The aim was to find the pressure at which the mean nearest-neighbour distance of W3MoO12 (I4mm) reached 1.809 Å, within 0.001 Å. Each run was a PBEsol calculation in VASP. No runs were possible at settings other than 0, 3, 6, 9 and 12 GPa.

A first run was made at 0 GPa, giving 1.826 Å.

At this point the result was too high. It is known that pressure usually brings the atoms closer together, so the search moved to 6 GPa. This gave 1.818 Å.

A linear estimate from the last two runs put the target at about 12.8 GPa, so the next run was at 12 GPa, the closest setting available. It gave 1.810 Å.

The result matched the target of 1.809 Å within the tolerance, and no further runs were made.